**Biaxial strain in the (001) plane needed to reach a target mean nearest-neighbour distance in Al2Ga4AsP5 (Cm)**

At which biaxial strain in the (001) plane does the mean nearest-neighbour distance of Al2Ga4AsP5 (Cm) reach 2.343 Å, within 0.002 Å? This is answered here by calculations with PBEsol in VASP. For this question, results exist at -2, -1, 0, +1 and +2 % only.

Run one is made at 0 %. It gives 2.363 Å. Because stretching a crystal usually moves its atoms apart, a result that is too high tells us which side to search on. The next run uses -2 % and gives 2.343 Å. Since this lies within the tolerance, the search is finished.